I looked for the biaxial strain in the (100) plane at which CoPdPt2Si4 (Pm) has a strain normal to the plane of 1.928 %, within 0.200 %. The runs used PBE in CP2K 2026.2. Keep in mind that the settings are limited to -2, -1, +1 and +2 %.

The first run, at +2 %, gave -1.544 %. We are too low at this point. It is known that a crystal that is stretched in a plane usually gets thinner across it. That points to -1 %, which gives 0.889 %. A straight line through the two latest results hits the target near -2.3 %. The nearest setting is -2 %, and there the result was 1.847 %. This lies within the tolerance of the target. The search took three runs.